We want to find the pressure at which TiFe (CsCl type) has a volume per atom of 12.620 Å³, give or take 0.020 Å³. To find it, we run PBE calculations in Quantum ESPRESSO 7.5. The available settings are limited to 0, 2, 4 and 8 GPa.

Our first try is at 0 GPa, which gives 12.888 Å³.

Our current value is too high, and pressure lowers the volume per atom. The search therefore moves to 4 GPa, which gives 12.631 Å³. This is close enough to the target, and no further runs are needed.